For Y2ScInN4 (C2/m) I looked for the strain along [001] under uniaxial stress that gives a minimum direct gap of 1.317 eV, accepting a deviation of up to 0.007 eV. The calculations were done with LDA in CP2K 2026.2. Only the following settings can be run: -2.4, -1.2, 0, +1.2 and +2.4 %.

A first calculation at 0 % yields 1.337 eV.

This is above the target, but one run alone does not show the trend. The second run, at -1.2 %, gives 1.300 eV. The search ends without a match. Between the neighbouring settings -1.2 % and 0 % the result crosses 1.317 eV, but neither run is within tolerance. I record -1.2 % as the closest, with 1.300 eV, and estimate by straight-line interpolation that 1.317 eV would be reached at about -0.6 %.